At which biaxial strain in the (0001) plane does the density of Mn2HgIr4Ge (R-3m) reach 15.62 g/cm³, give or take 0.06 g/cm³? Calculations with r2SCAN in the unnamed plane-wave code can answer that. Only -3, -1.5, 0, +1.5 and +3 % are available as settings for the runs.

To begin with, a run at 0 % gives 16.22 g/cm³.

The value so far is too high. Since stretching a crystal usually lowers its density, the next setting to try is +3 %, which gives 15.61 g/cm³. With this result inside the tolerance, the search is complete after two runs.